At which share of Sb replaced by As does the lattice parameter a of AlSb (zinc blende) reach 5.8614 Å, within 0.0200 Å? You answer this with PBE calculations in Quantum ESPRESSO 7.5. For this task, you pick your runs from 0, 25, 50, 75 and 100 % and from nothing else.

Run one uses 50 % and returns 5.9760 Å. The value is above the target. A single run gives no direction, so you try 25 % next and get 6.0997 Å. A straight line through the last two runs reaches the target at about 73 %. The nearest available setting is 75 %, which gives 5.8513 Å. With this result the search is complete.